The search covers 12 crystals that contain indium and stops at one whose Young's modulus is 61.29 GPa, within 5.00 GPa. Calculations use SevenNet-l3i5 in SevenNet, one candidate per run.

The following table lists the mean nearest-neighbour distance for each candidate, taken from earlier calculations.

| candidate | mean nearest-neighbour distance (Å) |
|---|---|
| Ga4In2AsP5 (Cm) | 2.4204 |
| Ga3InCu4O8 (P-3m1) | 1.9114 |
| AlGaIn2N4 (P3m1) | 1.9962 |
| YGa2InO6 (Cm) | 1.9678 |
| AlGa2In2As4P (Cm) | 2.4850 |
| Al4InSb5 (Cm) | 2.7117 |
| InP (R-3m) | 2.4208 |
| LaIn3B4O12 (R32) | 1.5533 |
| Y2ScInN4 (R3m) | 2.3726 |
| AlGa2InSbAs3 (Cm) | 2.5347 |
| YInSi2O7 (C2) | 1.7469 |
| ScInSi2O7 (C2) | 1.7282 |

The choice of candidate follows a trend from earlier results for crystals that contain indium: where the mean nearest-neighbour distance is larger, the Young's modulus is mostly lower.

Calculation of YInSi2O7 comes first and gives 151.23 GPa. The result is too high, so the next candidate has a larger mean nearest-neighbour distance: Y2ScInN4, with 2.3726 Å. It gives 228.00 GPa. The rule of thumb fails for Y2ScInN4, whose result is further from the target. Other factors besides mean nearest-neighbour distance play a part, and the search continues. With the value too high, Al4InSb5 follows, with a larger mean nearest-neighbour distance of 2.7117 Å. It yields 42.96 GPa. Too low. The next candidate, AlGa2InSbAs3, has a smaller mean nearest-neighbour distance of 2.5347 Å and gives 63.69 GPa. With this value inside the tolerance, the crystal is the one sought, and the workflow finishes after four runs.